For 13 crystals of four elements, the aim is to find one with a shear modulus of 171.7 GPa (tolerance 6.0 GPa). The shear modulus was obtained one candidate at a time, using PET-OMAD-S in UPET.

Earlier calculations provide volume per atom for all candidates, as summarised below.

```
candidate    structure  volume per atom (Å³)
ZnSnSeC     I2_12_12_1                  19.1
K2Ba3SrCa2         R3m                  55.6
Li2Ga2InAs        P3m1                  19.1
HfTi3WC5           R3m                  10.4
Mg2AlAuTe4       I-42m                  31.3
Mg3Cd3Se5S        P3m1                  26.5
YAl2Ga3N6           Cm                  12.0
InB2Bi2As           Cm                  22.0
PdPtPbSb          P3m1                  21.0
HfTiSi2Ge2          C2                  15.7
RbKW2O6          Fm-3m                  12.2
BaZnGaPt           R3m                  23.8
TaNb4VN6          Amm2                  10.1
```

Earlier results for crystals of four elements indicate that those with a larger volume per atom mostly have a lower shear modulus, and the choice was guided by this.

ZnSnSeC was calculated first and gives 37.6 GPa.

Too low a value is obtained, so the search moves to a smaller volume per atom. HfTi3WC5, at 10.4 Å³, gives 169.1 GPa.

With the target of 171.7 GPa matched within tolerance, the search ends at this crystal after two runs.